Target: a band gap of 4.08 eV ± 0.10 eV, among 12 crystals of three elements. Each band gap is calculated individually with PBEsol+D3 in GPAW. Structure relaxation was done earlier, with r2SCAN. Known values of the mean atomic mass for the candidates:

```
candidate  structure  mean atomic mass (u)
Si5GeN8           Pm                    23
Cs3AuGe4        Pmmn                   111
Ga3SbP2         P3m1                    65
CsAuBr3       I4/mmm                   114
ZnCu2O3        P-3m1                    40
AlGaBi2          R3m                   129
ZnGeO3           R3c                    37
LiZnSb        P6_3mc                    65
In4Sb3As       P-43m                   112
Zn4Te3Se       P-4m2                    90
ZnBeS2           R3m                    35
BaCd2P2        P-3m1                    85
```

Earlier results for crystals of three elements show that those with a higher mean atomic mass mostly have a smaller band gap. This guides the choice of the next candidate. The first candidate is CsAuBr3, with a band gap of 0.60 eV. Below the target, so the search turns to a lower mean atomic mass. Si5GeN8, at 23 u, yields 4.04 eV. The search therefore ends here, with this crystal as the one sought.